The question is what share of Nb replaced by Ta brings the lattice parameter a of Hf4Nb3C7 (C2/m) to 10.7092 Å, give or take 0.0006 Å. It is settled by PET-MAD-S 1.6 calculations in UPET. The available settings are 0, 33.3, 66.7 and 100 %, and no others.

Starting at 66.7 %, the value comes out at 10.7041 Å. The value is below the target. With only one run the direction is unclear, so 100 % is tried next, giving 10.6996 Å.

Drawing a straight line through the last two results puts the target near 29 %. At 33.3 %, the nearest available, the value is 10.7089 Å. This lies close enough to the target of 10.7092 Å, and the search stops after three runs.

For reference, the runs above in the order they were made.

| share replaced (%) | a (Å) |
|---|---|
| 66.7 | 10.7041 |
| 100 | 10.6996 |
| 33.3 | 10.7089 |